The surface energy across films with (11-20) faces and the crystal closest to a target

Target: a surface energy of 0.949 J/m², with a tolerance of 0.050 J/m², from a pool of 12 films with (11-20) faces. We calculate candidates one by one with r2SCAN in the unnamed plane-wave code.

We already have the mean nearest-neighbour distance for all candidates from earlier calculations. Here they are.

```
candidate,crystal structure,film,mean nearest-neighbour distance (Å)
In2CS(11-20),R3m,5.8 Å,2.2413
Cd5SeS4(11-20),R3m,8.5 Å,2.4984
In3P2N(11-20),P3m1,7.9 Å,2.3182
ZnAl4As4Se(11-20),R3m,6.0 Å,2.4097
Al2SbP(11-20),P3m1,18.4 Å,2.4339
ScNbC2(11-20),R-3m,9.6 Å,2.1191
Ga5As2P3(11-20),R3m,7.9 Å,2.3530
ScAlGaN3(11-20),P3m1,8.1 Å,1.9025
MgSiN2(11-20),P3m1,9.3 Å,1.7600
Si3Ge2SnC2(11-20),P3m1,7.2 Å,2.0704
TiNiSi4(11-20),R-3m,9.1 Å,2.3268
In4AsP3(11-20),P3m1,6.3 Å,2.5416
```

In earlier results for films with (11-20) faces, the surface energy was mostly lower where the mean nearest-neighbour distance was larger. This tells us which candidate to try next. The first calculation, for In3P2N(11-20), gives a surface energy of 0.549 J/m². Below the target, so a smaller mean nearest-neighbour distance is next: In2CS(11-20) with 2.2413 Å. Result: 0.962 J/m². This is the crystal we were after, found after two runs.